The question is which of 11 crystals of space group P-3m1 has a degree of spin polarisation near the Fermi level of 71 %, within 3 %. We calculate the degree of spin polarisation near the Fermi level with PW91 in FLEUR MaX-R8.1, one candidate at a time. The structures weren't relaxed again. They had been relaxed with PBE before. What we already know for every candidate is the mean atomic mass, listed here.

| candidate | mean atomic mass (u) |
|---|---|
| YTiAl2O6 | 28.67 |
| Fe3Co2Ni | 57.35 |
| FePd2 | 89.56 |
| Ti2CrCN2 | 31.29 |
| FePt2 | 148.67 |
| Co3Ni2Pd | 66.77 |
| Co2NiRu3 | 79.96 |
| Co3Ni2Ag | 67.01 |
| Mn3Co2Ni | 56.90 |
| Co3Cu2 | 60.78 |
| FeCo2 | 57.90 |

For crystals of space group P-3m1, the mean atomic mass and the degree of spin polarisation near the Fermi level have mostly moved in opposite directions in earlier results: a higher mean atomic mass, a lower degree of spin polarisation near the Fermi level. That tells us where to look next.

1. For the first run we take Mn3Co2Ni and get 83 %.
2. Too high. We go to a higher mean atomic mass and take Co3Ni2Ag, whose mean atomic mass is 67.01 u. That gives 71 %.

That meets the target of 71 % within the tolerance, so this crystal is the answer. The search took two runs.